We look for a crystal with a formation energy of -0.4805 eV/atom, within 0.1000 eV/atom. There are 11 crystals of four elements to choose from. Each candidate is calculated on its own, with TPSS in VASP.

Below is the mean atomic mass of each candidate. These values are already known.

| candidate | structure | mean atomic mass (u) |
|---|---|---|
| HfMoN2F2 | P-4m2 | 56.74 |
| GaInAsP | Pmm2 | 72.61 |
| MgSnAsP | I2_12_12_1 | 62.23 |
| Ca2ZrPbO6 | P4/mmm | 47.46 |
| MgCd2Se2S | P3m1 | 73.19 |
| TiNbSi2Ge2 | F222 | 57.03 |
| Sr2ZrHfO6 | I4/m | 54.09 |
| Sr2HfTiO6 | Fm-3m | 49.76 |
| LiGaCdPt | F-43m | 96.04 |
| Sr2ZrTiO6 | P4/mmm | 41.03 |
| AlGaIn2N4 | Pm | 47.80 |

This rule holds for crystals of four elements in earlier results: if the mean atomic mass is higher, the formation energy is mostly higher too. It guides the search.

1. We start with Ca2ZrPbO6. Its formation energy comes out as -2.3660 eV/atom.
2. This falls short. We try GaInAsP, with a higher mean atomic mass of 72.61 u. It gives -0.2606 eV/atom.
3. The value is above the target. So the next crystal should have a lower mean atomic mass. MgSnAsP has 62.23 u, and it gives -0.3601 eV/atom.
4. A straight line through the last two results reaches the target at a mean atomic mass of about 49.67 u. The nearest remaining candidate is Sr2HfTiO6, with 49.76 u. We get -3.3179 eV/atom.
5. A straight line through the last two results puts the target at a mean atomic mass of about 61.72 u. Of the crystals left, TiNbSi2Ge2 comes nearest, with 57.03 u. It gives -0.5164 eV/atom.

So this crystal is the one we wanted. We stop.